**Matching the mean nearest-neighbour distance of MgSiO3 (C2/m) to a goal through the thickness of a film with (001) faces**

Using r2SCAN in the unnamed plane-wave code, we look for the thickness of a film with (001) faces that brings the mean nearest-neighbour distance of MgSiO3 (C2/m) to 1.6872 Å, with a tolerance of 0.0005 Å. The available settings are limited to 5.6, 11.1, 16.7 and 22.2 Å.

The first calculation is done at 22.2 Å. It comes out at 1.6913 Å.

The value from the first run, made at one end of the range of settings, is too high. The remaining candidates all lie on one side of it. Taking 11.1 Å next, we get 1.6873 Å. The search is complete after two runs. The setting 11.1 Å gives 1.6873 Å, which meets the target of 1.6872 Å.